# A search of crystals of space group P-1 for a given maximum zone-centre phonon frequency without LO shift

Which of 9 crystals of space group P-1 has a maximum zone-centre phonon frequency without LO shift of 3107 cm⁻¹, within 10 cm⁻¹? The maximum zone-centre phonon frequency without LO shift is calculated with rVV10 in the unnamed code, one candidate at a time. For each candidate, the volume per atom is known from earlier calculations. The table shows these values.

| candidate | volume per atom (Å³) |
|---|---|
| H5C5N3O | 9.3 |
| H5C9SClO | 10.9 |
| H12C22SN2O2 | 9.9 |
| H7C14N2F | 10.6 |
| CoCuH4O4 | 8.3 |
| PH2C8OF3 | 11.8 |
| PH2SeC8F3 | 12.7 |
| H8C13 | 9.0 |
| As2H2C9S2Cl2 | 15.9 |

The choice is guided by earlier results. For crystals of space group P-1, a larger volume per atom mostly means a lower maximum zone-centre phonon frequency without LO shift. H5C5N3O is calculated first and gives 3460 cm⁻¹. Too high. Next comes PH2SeC8F3, whose volume per atom is larger at 12.7 Å³. Its result is 3150 cm⁻¹. This is too high. The next candidate should have a larger volume per atom. As2H2C9S2Cl2, at 15.9 Å³, gives 3104 cm⁻¹. This crystal meets the target. No further candidates are needed.